## Candidates for a target elastic constant C11 among crystals that contain carbon

Candidates: 13 crystals that contain carbon. The elastic constant C11 of each is calculated in turn with PBEsol in VASP 6.6.1 until one reaches 231 GPa within 20 GPa. Candidate volumes per atom from earlier calculations are tabulated below.

```
candidate  structure  volume per atom (Å³)
Ti2CN         P4/mmm                  9.58
Y6AlGaC2       Fm-3m                 22.42
ThC        rock salt                 18.60
TiAlC2        P4/mmm                  9.83
Sc3C2F         P-3m1                 12.89
TaMo2CN2        P3m1                 10.29
ZrSiC2          P3m1                 13.18
LiAlC2O6         R-3                  8.69
Si2SnC3       P6_3mc                 12.12
CaSe3C          R-3c                 25.74
Zr3C2N         P-3m1                 12.46
ZrTa2C3       I4/mmm                 11.48
Hf2NbC2N        I4mm                 11.52
```

Earlier results for crystals that contain carbon show that a larger volume per atom mostly goes with a lower elastic constant C11. This guides the choice among crystals that contain carbon.

1. The search starts with Sc3C2F, which gives 275 GPa.
2. The result is above the target, so the next candidate has a larger volume per atom: ZrSiC2, at 13.18 Å³. It gives 270 GPa.
3. Since the value exceeds the target, ThC is chosen next for its larger volume per atom of 18.60 Å³. Result: 239 GPa.

This is the crystal sought, and the search ends.